Looking for the biaxial strain in the (0001) plane that gives Ga7InTe3Se5 (P3m1) the wanted volume per atom

Goal for Ga7InTe3Se5 (P3m1): find the biaxial strain in the (0001) plane at which its volume per atom reaches 26.2 Å³, within 0.1 Å³. We calculate this with r2SCAN+D3(BJ) in VASP. The available settings are limited to -3, -1.5, 0, +1.5 and +3 %, and the answer must be sought among these.

At +3 % the first run comes out at 28.3 Å³. The value so far is too high. Since stretching a crystal usually gives it more volume, the next run uses 0 %, which gives 27.2 Å³. The linear estimate says about -2.7 %. We ran the nearest available setting, -3 %, and got 26.0 Å³. -3 % and 0 % enclose the target. Trying -1.5 %, which sits between them, gives 26.6 Å³. No setting hits the target. -3 % and -1.5 % are neighbours and their results bracket 26.2 Å³, yet both miss the tolerance. Best of the two is -3 % with 26.0 Å³. Interpolating linearly, the target would be reached at about -2.5 %.